# Finding the biaxial strain in the (001) plane that gives MoSb2 (Pnnm) a chosen density of states near the Fermi level

Question: at which biaxial strain in the (001) plane does the density of states near the Fermi level of MoSb2 (Pnnm) reach 0.73 states/eV per atom, within 0.02 states/eV per atom? Calculations with PBE in CP2K answer it. The crystal structures were relaxed beforehand with PBEsol. The accessible settings are limited to -1.6, -0.8, 0, +0.8 and +1.6 %.

First run: +0.8 %, giving 1.02 states/eV per atom.

Since the value is too high and the direction is not yet known, the next run is at +1.6 %. It gives 1.06 states/eV per atom.

Wrong direction. Going to the other side, to -0.8 %, gives 0.76 states/eV per atom.

Since the last step fell short, the search goes on to -1.6 %, which gives 0.72 states/eV per atom.

The result is close enough to 0.73 states/eV per atom, and the search is complete after four runs.

Exactly 0.73 states/eV per atom would lie at about -1.400 %, by interpolation between runs.

Every run made so far is collected below, earliest first.

```
strain (%)  DOS within 0.2 eV of the Fermi level (states/eV per atom)
0.8                                                              1.02
1.6                                                              1.06
-0.8                                                             0.76
-1.6                                                             0.72
```